# Which share of Se replaced by S yields the wanted volume per atom for GeSnTeSe (R3m)

Runs with PBEsol in GPAW search for the share of Se replaced by S that brings the volume per atom of GeSnTeSe (R3m) to 25.86 Å³, within 0.07 Å³. Runs are possible only at 0, 33.3, 66.7 and 100 %.

Run one: 100 %, giving 24.90 Å³. Run one took an extreme setting and fell short. Settings on one side are all that is left. Trying 66.7 % gives 25.39 Å³. From the last two runs, a linear estimate gives roughly 35 %. 33.3 % is the nearest setting on offer, and it yields 25.83 Å³. This lies within the tolerance. Done in three runs.